Calculations at the PBEsol level with the unnamed plane-wave code were used to find the biaxial strain in the (0001) plane for which the density of FeIr3Sn4 (R3) equals 13.501 g/cm³ to within 0.008 g/cm³. The search is limited to the values 0, +0.8, +1.6 and +2.4 %, at which calculations can be performed.

The first calculation, performed at 0 %, yielded 13.594 g/cm³.

The value obtained so far was too high. Since stretching a crystal usually lowers its density, the search moved to +1.6 %, which gave 13.505 g/cm³.

The deviation from the target of 13.501 g/cm³ is smaller than the tolerance, and the search was stopped at this point.